## Thickness of a film with (11-20) faces as a control on the minimum direct gap of ZnS (R3m)

Using PBE in Quantum ESPRESSO, we look for the thickness of a film with (11-20) faces that brings the minimum direct gap of ZnS (R3m) to 2.94 eV, within 0.03 eV. We treat the settings as a discrete list: 3.8, 5.8, 7.7 and 9.6 Å. A run at any value outside this list is not possible.

At 7.7 Å, our first run yields 2.54 eV. That is too low, and one run does not show which way to go, so we try 5.8 Å. It gives 2.59 eV. The value approaches the target but does not reach it. At 3.8 Å, further along, we get 2.96 eV. We are now within the tolerance, so no further run is needed. The search takes three runs in total.